Search over strain along [110] under uniaxial stress for GaAs (zinc blende): the volume per atom should come to 22.49 Å³ within 0.01 Å³. Calculations: PBEsol, ABINIT. Calculations can be done at -1.5, -1, -0.5 and 0 % only.

Run 1 at 0 % yields 22.68 Å³.

So far the result is too high. Because stretching a crystal usually gives it more volume, the search moves to −0.5 %. The result there is 22.62 Å³.

A straight line through the last two runs reaches the target at about −1.58 %. Nearest available setting: −1.5 %, giving 22.49 Å³.

This meets the target within the tolerance, and no further runs are needed.